Aim: find the pressure at which Ti2Al5Co (P4/mmm) has a volume per atom of 14.372 Å³, within 0.020 Å³, using PBEsol in VASP. The only available settings are 0, 1.5, 3 and 4.5 GPa.

The search starts at 0 GPa, which gives 14.531 Å³. The current result is too high. This points to 1.5 GPa, because pressure lowers the volume per atom, and the run at 1.5 GPa gives 14.360 Å³. With this result inside the tolerance, the search is complete.